The task: among 8 crystals of two elements, find one with a band gap of 5.54 eV, within 0.20 eV. Each candidate is calculated in turn with PBEsol in CP2K 2026.2. Structure relaxation was done separately, with r2SCAN.

We already have the mean atomic mass for all candidates:

| candidate | mean atomic mass (u) |
|---|---|
| Al2O3 (Pbcn) | 20.39 |
| SnO2 (rutile) | 50.24 |
| Y2O3 (Pbcn) | 45.16 |
| FeF2 (rutile) | 31.28 |
| In6Rh (P4/mmm) | 113.12 |
| Ga2O3 (P-3m1) | 37.49 |
| Ta5W3 (Cmm2) | 182.03 |
| Ta3Al5 (Pmmm) | 84.72 |

We can use a trend here. Earlier results for crystals of two elements show that the band gap is mostly smaller where the mean atomic mass is higher. This points to the next candidate. We start with In6Rh. The result is 0.00 eV. Below target, so the search turns to a lower mean atomic mass. FeF2 has 31.28 u and gives 0.36 eV. This falls short. A lower mean atomic mass should help, so Al2O3 is tried. Its mean atomic mass is 20.39 u, its result 5.53 eV. That is close enough to 5.54 eV. The search ends after three runs.